Finding the pressure that gives H4C8N (P-1) a chosen minimum direct gap

The task is to find the pressure at which the minimum direct gap of H4C8N (P-1) reaches 1.29 eV, within 0.01 eV. We answer this with rVV10 calculations in VASP 6.6.1. Runs are limited to 0, 0.5, 1, 1.5 and 2 GPa, and no other setting can be chosen.

The first run, at 0.5 GPa, gives 1.38 eV.

The value is too high. With only one run we cannot tell the direction, so we try 1.5 GPa next and get 1.29 eV. Since this is close enough to 1.29 eV, within the tolerance, no further runs are needed. The search took two runs in total.